To find a band gap of 2.0 eV within 0.2 eV among 12 crystals that contain magnesium, the candidates are calculated one by one with HSE06@PBE in GPAW. Before these calculations, all structures were relaxed with PBE. The candidates and their known mean atomic mass are listed in the table below.

```
candidate     structure  mean atomic mass (u)
CaMgWMoO8           I-4                    39
MgNb2O6         P-42_1m                    34
Mg2Cd2P2BrCl         C2                    56
MgPb4Te2Se3          Cm                   135
Mg3ZnO4           P-43m                    25
Mg2ZnCdSe4           Pm                    68
Mg2ZnCdTe4           Cm                    92
MgCd2SnO4          Amm2                    54
SrMgF4           Cmc2_1                    31
Mg5ZnO6            C2/m                    24
BaMgS2             R-3m                    56
MgH2SeO5           C2/c                    21
```

Within crystals that contain magnesium, earlier results link a higher mean atomic mass to a smaller value of band gap in most cases. The candidates are chosen accordingly.

1. For Mg2Cd2P2BrCl, the first candidate, the calculation gives 2.4 eV.
2. To bring the value down, the next candidate is Mg2ZnCdTe4, with a higher mean atomic mass of 92 u. Its result is 2.1 eV.

The crystal therefore meets the requirement, and no further candidate is examined.